One at a time, 11 crystals that contain niobium are examined with PBE in VASP 6.6.1 to find a crystal whose formation energy comes to -2.396 eV/atom, within 0.100 eV/atom.

Each candidate's mean nearest-neighbour distance is known from earlier work of this kind and is shown in the following table.

| candidate | mean nearest-neighbour distance (Å) |
|---|---|
| Ta3Nb (Fm-3m) | 2.87 |
| TiNbAlMo (F-43m) | 2.78 |
| Zr2NbCN2 (P-3m1) | 2.27 |
| NbReP (Pnma) | 2.51 |
| Ti2Nb (P-3m1) | 2.87 |
| Sr2NbSnO6 (P4/m) | 2.14 |
| Ba2LaNbS6 (C2/m) | 2.64 |
| NbP (P6_3/mmc) | 2.45 |
| Sr2NbSbO6 (P4/mmm) | 2.22 |
| NbW2Mo3 (Cmm2) | 2.74 |
| TaNbAsP (Cm) | 2.56 |

For crystals that contain niobium, earlier work suggests a general tendency: where the mean nearest-neighbour distance is larger, the formation energy is mostly higher as well. The search makes use of this.

Calculated first, NbReP has a formation energy of -0.549 eV/atom. With the value above the target, Sr2NbSnO6 is chosen for its smaller mean nearest-neighbour distance of 2.14 Å. Its result is -2.510 eV/atom. The target should lie near a mean nearest-neighbour distance of 2.16 Å, by a straight line through the last two results. Sr2NbSbO6 has 2.22 Å, the nearest value left. The calculation gives -2.380 eV/atom. With this value close to -2.396 eV/atom, the search has found its crystal after three runs.